**Pressure and the band gap of TiPdGe (half-Heusler)**

We search for the pressure that brings the band gap of TiPdGe (half-Heusler) to 0.82 eV within 0.01 eV, using LDA in GPAW. The setup permits calculations at 0, 5, 10 and 20 GPa and at no other settings.

At 0 GPa, the first run yields 0.74 eV. The search opens at the extreme end of the range, and the result there is too low. That leaves settings on one side only. We run 5 GPa next and obtain 0.78 eV. The straight line through the two latest runs hits the target at about 10.0 GPa. We take 10 GPa, the nearest setting, and obtain 0.80 eV. Progress is in the right direction but insufficient, so we push on to 20 GPa. This gives 0.85 eV. The search ends without a match. Settings 10 GPa and 20 GPa are neighbours and bracket the target of 0.82 eV, yet both results fall outside the tolerance. Setting 10 GPa comes closest with 0.80 eV. Linear interpolation between the two places the target at about 14.0 GPa.